Looking among crystals of space group P-3m1 for a given maximum zone-centre phonon frequency without LO shift

Target: a maximum zone-centre phonon frequency without LO shift of 278 cm⁻¹ (tolerance 2 cm⁻¹) among 10 crystals of space group P-3m1. I run EAM in LAMMPS on one candidate after another. For each candidate the mean nearest-neighbour distance is already known from earlier calculations, as follows.

\begin{tabular}{lr}
\hline
candidate & mean nearest-neighbour distance (Å) \\
\hline
Co3Ni2Ag & 2.512 \\
Ni2Pt & 2.502 \\
Co3Cu2 & 2.376 \\
Cu9Au2Pt & 2.600 \\
CoNi2 & 2.492 \\
FePt5 & 2.666 \\
NiCu2Ag & 2.561 \\
Cu5Pt & 2.552 \\
Al5Cu & 2.753 \\
FeCo3 & 2.511 \\
\hline
\end{tabular}

Earlier results for crystals of space group P-3m1 show that those with a larger mean nearest-neighbour distance mostly have a lower maximum zone-centre phonon frequency without LO shift. I use this to choose the next candidate. Run 1 is NiCu2Ag, giving 263 cm⁻¹. The result is too low. Next is CoNi2, with a mean nearest-neighbour distance of 2.492 Å, which is smaller. It gives 278 cm⁻¹. This crystal meets the target of 278 cm⁻¹, and the search is over.